We look for the biaxial strain in the (001) plane that gives GaCuSi (P4/nmm) a volume per atom of 16.05 Å³, within 0.02 Å³. Each run is a PBE calculation in VASP 6.6.1. Runs were possible at a fixed set of settings only. These were -4.5, -3, -1.5 and 0 %.

The search begins at 0 %, with a result of 16.29 Å³.

The current value is too high. Here the physics helps, since stretching a crystal usually gives it more volume. The next setting is therefore -3 %. It gives 16.04 Å³. The value is within the tolerance. No further runs are needed.